### Finding the pressure at which Si4SnC5 (P3m1) has the desired mean nearest-neighbour distance

For Si4SnC5 (P3m1), the pressure is sought at which the mean nearest-neighbour distance equals 1.8995 Å to within 0.0009 Å. The calculations use PBE in Quantum ESPRESSO. Runs can be carried out at the following settings only: 0, 1.5, 3 and 6 GPa.

A first run is made at 0 GPa. It gives 1.9083 Å.

The value obtained is too high. Physically, pressure usually brings the atoms closer together. The search accordingly proceeds to 3 GPa, with a result of 1.8994 Å.

This agrees with the target of 1.8995 Å within the tolerance. The search stops.

By interpolation between the runs, the exact value of 1.8995 Å corresponds to about 2.97 GPa.